# Screening of crystals that contain hydrogen for a target band gap

It is to be found which of 14 crystals that contain hydrogen reaches a band gap of 2.01 eV to within 0.10 eV. For this, HSE06+D3(BJ) calculations in the unnamed plane-wave code are run on one candidate at a time.

The following table lists the formation energy of the candidates, taken from earlier calculations.

```
candidate     structure  formation energy (eV/atom)
PH2C8SF3            P-1                       -0.30
HgH4C3NF2           P-1                       -0.47
PH13C16O2           P-1                       -0.13
CuH12C4N20F2       P4nc                       -0.13
PH2SeC8F3           P-1                       -0.25
HgH4C3I2N           P-1                       -0.24
As2TeH4C         P2_1/c                        0.58
H3C4S            P2_1/c                        0.04
H3Se2C4NO           P-1                       -0.06
TeH2C6S2I2          P-1                        0.25
HgH4C3NCl2          P-1                       -0.29
TeH4CN2          P2_1/c                       -0.08
H2SeC6S2I2          P-1                        0.24
H3C4S2NO            P-1                       -0.18
```

In choosing candidates, use is made of earlier results for crystals that contain hydrogen, in which a smaller band gap was mostly found where the formation energy was higher.

A first calculation was made for H3Se2C4NO, giving 1.37 eV. To bring the result up, a candidate with a lower formation energy is needed. The next calculation is for H3C4S2NO, with a formation energy of -0.18 eV/atom, and gives 1.93 eV. This is the crystal that was looked for, and no further candidates are examined. In total, two runs were required.